Among 15 crystals that contain sodium, we seek one whose volume per atom equals 24.62 Å³ within 1.00 Å³, evaluating the candidates one after another with PBE in VASP.

The following table collects the mean atomic mass, which is known in advance for all candidates.

```
candidate	structure	mean atomic mass (u)
Na2Rh	CdI2 type	49.63
NaB12	I4/mmm	11.75
Na4AlO	P-3m1	22.49
NaH3	P6_3/mmc	6.50
Na4BeHg2	P3m1	71.74
Na4IN	F-43m	38.81
NaI	P1	74.95
NaAl	Pmmn	24.99
NaAu2Pb2	I4/mmm	166.27
NaCaSe6	Fm-3m	67.11
Cs2Na	cubic Laves	96.27
Na2I	I4/mmm	57.63
NaPS	P4_2/mmc	28.67
NaCdF4	P4/mmm	35.23
NaTa	P4/mmm	101.97
```

For crystals that contain sodium, earlier results indicate that the volume per atom is mostly larger where the mean atomic mass is higher, and the search made use of this.

1. The first candidate is NaCaSe6, whose volume per atom comes out as 39.22 Å³.
2. With the result too high, the search moves to NaCdF4, whose mean atomic mass of 35.23 u is lower, and obtains 19.44 Å³.
3. A straight line through the last two results puts the target at a mean atomic mass of about 43.58 u. Of the remaining candidates, Na4IN comes closest (38.81 u), and it gives 24.78 Å³.

That places it within the tolerance, and the search concludes after three runs.